To find which of 12 crystals of space group P3m1 came to a longitudinal speed of sound of 5.811 km/s, within 0.080 km/s, candidates were calculated singly in the unnamed code with HSE06.

For all candidates, the mean atomic mass was known beforehand:

| candidate | mean atomic mass (u) |
|---|---|
| Ta2NbSiC4 | 66.37 |
| MgHfN2 | 57.70 |
| ZrCdN2 | 57.91 |
| MgZrN2 | 35.89 |
| AgGaS2 | 60.43 |
| WMoN2 | 76.95 |
| ZrZnN2 | 46.15 |
| MgZnO2 | 30.42 |
| HfTa2SiC4 | 77.06 |
| ZrCuN2 | 45.70 |
| AlB2SbAs2 | 53.37 |
| Al2GaSbAs2 | 65.88 |

For crystals of space group P3m1, earlier results indicated that the longitudinal speed of sound was mostly lower where the mean atomic mass was higher. This rule guided the search.

MgZrN2 was calculated first. Its longitudinal speed of sound was 7.702 km/s. A candidate with a higher mean atomic mass was needed because the result was too high. Ta2NbSiC4, with 66.37 u, gave 6.349 km/s. Since the value exceeded the target, the next candidate was WMoN2, with a higher mean atomic mass of 76.95 u. Its result was 6.178 km/s. To bring the value down, HfTa2SiC4 was calculated next, its mean atomic mass being 77.06 u and thus higher. The result was 5.490 km/s. The search stopped at this point. Its guiding rule, applied to the results obtained so far, pointed to a mean atomic mass between 76.95 u and 77.06 u. No untried candidate had a mean atomic mass in that interval. The nearest value found was 5.490 km/s, for HfTa2SiC4.